# Biaxial strain in the (001) plane as a handle on the maximum zone-centre phonon frequency without LO shift of MgF2 (rutile)

I looked for the biaxial strain in the (001) plane that brings the maximum zone-centre phonon frequency without LO shift of MgF2 (rutile) to 501.14 cm⁻¹, within 1.00 cm⁻¹, using PBEsol in VASP 6.6.1. The calculations can only be done at -1, -0.5, 0, +0.5 and +1 %. Any answer has to come from that set.

Starting at 0 %, the result is 507.06 cm⁻¹.

Too high. With only one point it isn't clear which way to move, so I tried +0.5 % next and got 500.46 cm⁻¹.

This one is inside the tolerance, which ends the search.